# Finding the strain along the line at right angles to a shortest lattice vector under uniaxial stress that gives BiSb5Te9 (single layer) a chosen ionisation energy

For BiSb5Te9 (single layer), we search for the strain along the line at right angles to a shortest lattice vector under uniaxial stress that gives an ionisation energy of 5.261 eV, within 0.004 eV, using HSE06@PBE as implemented in GPAW. The structures come from a prior relaxation with PBE. We compute this quantity only at -2, -1, 0, +1 and +2 %.

The search begins at +1 %, which yields 5.286 eV.

This lies above the target, and one point cannot show how the value changes, so a second run follows at −1 %. It gives 5.236 eV.

The straight line through the two most recent points crosses the target at roughly 0.0 %. Running at 0 %, as close as the settings allow, gives 5.261 eV.

This result lies within the tolerance, and the search ends.